A mean nearest-neighbour distance of 2.7442 Å, within 0.0200 Å, is sought among 9 crystals that contain aluminium. Candidates are calculated one after another with r2SCAN in VASP 6.6.1.

The table lists the candidates with their known mean atomic mass.

| candidate | structure | mean atomic mass (u) |
|---|---|---|
| Al3NiPtMo | Amm2 | 71.8 |
| Al3InSbAsP2 | Pm | 56.8 |
| MgAlInTe2S2 | C2 | 69.3 |
| Lu2ScAlO6 | I4/m | 51.8 |
| Hf3AlN | Cmcm | 115.3 |
| TaAlAgIr | F-43m | 127.0 |
| NbAlPb2O6 | Fm-3m | 63.0 |
| Nb2AlC | P6_3/mmc | 56.2 |
| Al3GaSb4 | Amm2 | 79.7 |

The search was guided by earlier results for crystals that contain aluminium. In these, the mean nearest-neighbour distance is mostly larger where the mean atomic mass is higher.

The first candidate is Nb2AlC. Its mean nearest-neighbour distance is 2.3541 Å. The result is too low. The next crystal, Hf3AlN, has a higher mean atomic mass of 115.3 u. It yields 2.3586 Å. This falls short of the target. TaAlAgIr is chosen next, since its mean atomic mass of 127.0 u is higher. The result is 2.7414 Å. This crystal is the one sought. The search needed three runs in total.